### Searching among crystals of space group P3m1 for a target effective hole mass

To find a crystal with an effective hole mass of 0.815 mₑ, within 0.030 mₑ, among 11 crystals of space group P3m1, the candidates are calculated successively with PBEsol in VASP.

Previous calculations supply the following values of the minimum direct gap for the candidates.

| candidate | minimum direct gap (eV) |
|---|---|
| MgZn8CdSe10 | 0.9 |
| CaZnHgTe3 | 0.4 |
| LuYBi2O6 | 2.1 |
| Sc2AlGaSb4 | 0.6 |
| Ba3SrTaNbO9 | 3.2 |
| Y3ScO6 | 4.1 |
| ZnHgPbS3 | 0.7 |
| Si5GeC6 | 3.0 |
| CdSnPbS3 | 0.4 |
| Zn2Cd2TeSe3 | 0.5 |
| ScCuS2 | 1.5 |

Among crystals of space group P3m1, a larger minimum direct gap has in earlier results mostly gone together with a larger effective hole mass. The search draws on this tendency. The search begins with Sc2AlGaSb4, whose effective hole mass is calculated to be 0.203 mₑ. Since the value falls short of the target, the next candidate should have a larger minimum direct gap. The choice falls on LuYBi2O6 (2.1 eV), which gives 0.542 mₑ. Drawing a straight line through the two most recent results, the target corresponds to a minimum direct gap of approximately 3.3 eV. The closest remaining candidate is Ba3SrTaNbO9, at 3.2 eV, which gives 1.661 mₑ. Since the value exceeds the target, the next candidate should have a smaller minimum direct gap. The choice falls on Si5GeC6 (3.0 eV), which gives 0.605 mₑ. On the basis of the results obtained so far and the criterion that guided the search, the desired crystal would be expected to have a minimum direct gap between 3.0 eV and 3.2 eV. None of the remaining candidates falls within this interval, and the search therefore ends without a match. The closest result was that of Si5GeC6, at 0.605 mₑ.